Problem: at which biaxial strain in the (10-10) plane does the Fermi velocity of TiS (NiAs type) reach 2.761 ×10⁵ m/s, within 0.009 ×10⁵ m/s? Calculations with PBEsol in the unnamed plane-wave code answer this. The set of settings for which results can be obtained is limited to -2.4, -1.6, -0.8 and 0 %.

The search begins at -0.8 %, where the value is 2.815 ×10⁵ m/s. The value is too high, and the direction is not yet known. A second run at -1.6 % gives 2.840 ×10⁵ m/s. The last step went the wrong way, so the next run is at 0 %, on the other side. It gives 2.758 ×10⁵ m/s. The tolerance is met, so no further run is needed.